# Finding the biaxial strain in the (001) plane at which Ba2HfTiO6 (P4/mmm) reaches a target density

Question: at which biaxial strain in the (001) plane does the density of Ba2HfTiO6 (P4/mmm) reach 7.024 g/cm³, within 0.010 g/cm³? Calculations with PBE in SIESTA answer it. Runs are possible only at -0.75, 0, +0.75 and +1.5 %.

A run at -0.75 % opens the search with 7.179 g/cm³.

The current result is too high. It is known that stretching a crystal usually lowers its density. This points to 0 %, which gives 7.103 g/cm³.

A straight line through the last two results puts the target at roughly +0.78 %. At +0.75 %, the nearest setting available, the value is 7.028 g/cm³.

With this result inside the tolerance, the search ends. It takes three runs in all.